## Biaxial strain in the (100) plane required for a given volume per atom in ZnCd2Te2Se (Imm2)

At which biaxial strain in the (100) plane does the volume per atom of ZnCd2Te2Se (Imm2) reach 32.7 Å³, within 0.1 Å³? This is determined by calculations with SevenNet-0 in SevenNet. Only the settings 0, +1, +2 and +3 % are available for calculation.

Run 1, at 0 %: 31.8 Å³. The value so far is too low. Since stretching a crystal usually gives it more volume, the next setting was taken on the side this indicates: +2 %, which gave 32.4 Å³. The linear estimate is about +3.0 %. Nearest setting: +3 %. Result: 32.7 Å³. The value is within the tolerance, and the search was stopped here, after three runs.